We look for the biaxial strain in the (0001) plane at which Si5Ge6Sn (P3m1) has an in-plane stress of 4.756 GPa, within 0.600 GPa. All runs use r2SCAN in VASP. Runs are possible only at -3, -1.5, +1.5 and +3 %.

Run 1 at -1.5 % gives -2.876 GPa. So far the result is too low, and more stretching needs more tensile stress. The search therefore moves to +3 %, giving 5.114 GPa. The result meets the target of 4.756 GPa within tolerance, and the search is complete. Interpolated between runs, exactly 4.756 GPa corresponds to about +2.80 %.